Identifying a crystal with a given band gap among crystals that contain sulfur

Among 10 crystals that contain sulfur, we look for a band gap of 3.97 eV, allowing a tolerance of 0.10 eV. The band gap is computed with HSE12s in VASP, one candidate at a time. All structures used here were relaxed beforehand with HSE06. The table below lists the known mean atomic mass of every candidate.

| candidate | structure | mean atomic mass (u) |
|---|---|---|
| CaS | P6_3/mmc | 36.07 |
| MgS | wurtzite | 28.18 |
| Sc2CuAgS4 | P222_1 | 48.70 |
| ScCuS2 | I-42d | 43.16 |
| CdZnS2 | I-42d | 60.48 |
| SnS | Cmcm | 75.38 |
| MnS | wurtzite | 43.50 |
| ScAgS2 | I-42d | 54.24 |
| Sc2CuAgS4 | I-4 | 48.70 |
| Zn2Cd3Te3S2 | R3m | 91.49 |

The choice of the next candidate follows a tendency seen in earlier results for crystals that contain sulfur, where a higher mean atomic mass mostly goes with a smaller band gap. A first calculation for Zn2Cd3Te3S2 yields 0.86 eV. Because this is too low, the search moves to ScCuS2, a crystal with a lower mean atomic mass of 43.16 u. Its result is 2.43 eV. With the result below the target, we continue with MgS, whose mean atomic mass is lower at 28.18 u. It gives 4.61 eV. The last two results define a straight line that reaches the target at a mean atomic mass of about 32.58 u. The nearest candidate still available is CaS, with 36.07 u, and its result is 3.94 eV. No further crystals need to be examined, since this one meets the target within the tolerance.